# Band gap of LiF (wurtzite) as a function of biaxial strain in the (11-20) plane

We want the biaxial strain in the (11-20) plane at which LiF (wurtzite) has a band gap of 7.96 eV, with a tolerance of 0.01 eV. Each run is an RPBE calculation in PySCF. All structures had first been relaxed with PBEsol. The properties were then calculated with another method. For this question, the set of allowed settings is fixed: -2, -1, 0, +1 and +2 %.

Starting at 0 %, the calculation gives 8.02 eV. The result is too high, and one point does not give a direction. A second run at +1 % gives 7.99 eV.

A straight line through the last two runs reaches the target at about +2.0 %. The nearest available setting is +2 %, and it gives 7.96 eV. No further runs are needed, because this value is within the tolerance. In total, the search took three runs.